## Screening boron vacancies for a target defect formation energy

The question is which of 11 boron vacancies reaches a defect formation energy of 2.9 eV, within 0.1 eV. Candidates are calculated one after another using PBEsol in the unnamed plane-wave code.

Maximum shift of a host atom of each candidate, from earlier calculations:

```
candidate  crystal structure                                             defect  max. shift of a host atom (Å)
B4C                     R-3m  B vacancy (next to 5 B and 1 C), cell of 59 atoms                            0.2
FeCoB                   Fmmm                        B vacancy, cell of 35 atoms                            0.0
MoB4                    Immm                        B vacancy, cell of 39 atoms                            0.3
Ta3B4                   Immm          B vacancy (3-fold site), cell of 34 atoms                            0.0
MgAl3B8                 Pmmm          B vacancy (site 3 of 3), cell of 47 atoms                            0.1
HfB2                  P6/mmm                        B vacancy, cell of 53 atoms                            0.1
Fe2B                  I4/mcm                        B vacancy, cell of 23 atoms                            0.0
ThRu2B2                 Fddd                        B vacancy, cell of 29 atoms                            0.3
TiB                     Pnma                        B vacancy, cell of 31 atoms                            0.2
NaMgBO3                 C2/c                        B vacancy, cell of 35 atoms                            0.6
B6PN5                   P31m          B vacancy (next to 3 N), cell of 35 atoms                            0.4
```

Among boron vacancies, a larger maximum shift of a host atom has mostly gone with a higher defect formation energy in earlier results, so that guides which candidate to try.

The search begins with the B vacancy in B4C, whose defect formation energy is 4.6 eV.

Since the value is too high, the B vacancy in MgAl3B8 is tried next for its smaller maximum shift of a host atom of 0.1 Å. It gives 3.0 eV.

That matches the target of 2.9 eV within the tolerance. Search done after two runs.